# Searching crystals that contain cobalt for a target density

Which of 9 crystals that contain cobalt has a density of 7.954 g/cm³, within 0.100 g/cm³? We calculate the density with MACE-MPA-0 in MACE, one candidate at a time.

The mean atomic mass of every candidate is already known:

| candidate | structure | mean atomic mass (u) |
|---|---|---|
| MnCo6Pt | Fm-3m | 75 |
| TaNb2Co8Mo | R3m | 78 |
| Co8RhRu | P3m1 | 68 |
| Fe3Co | Cmmm | 57 |
| CoCuRu2 | Pmmm | 81 |
| Hf6CoBi2 | P-62m | 172 |
| Fe2CoNi4Pt | Pmm2 | 75 |
| MnFeCoNi2 | Pc | 57 |
| CoPt3SiGe3 | Pm | 111 |

The choice follows a trend seen in earlier results for crystals that contain cobalt. Those with a higher mean atomic mass mostly have a higher density.

We start with Hf6CoBi2. Its density comes out as 13.401 g/cm³.

Since the value is too high, we choose Fe3Co, whose mean atomic mass is lower at 57 u. Its result is 8.006 g/cm³.

That is within the tolerance, so this crystal is the one sought. The search stops here.